The aim was an electron affinity of 1.13 eV for LiI (rock salt), to within 0.01 eV, by adjusting the thickness of a film with (001) faces. The calculations used LAK in VASP. Before these calculations, the structures were relaxed with a different method, PBEsol. No settings other than 5.9, 8.9, 11.8 and 14.8 Å can be used for the runs.

At 5.9 Å, the calculation gives 1.32 eV. With the first run at the end of the available range giving a value that is too high, all remaining settings lie on one side of it. Of these, 8.9 Å is tried next and gives 1.17 eV. The last step went the right way but not far enough, so the next run was at 11.8 Å, further on. It gave 1.13 eV. This meets the target within the tolerance. The search is complete after three runs.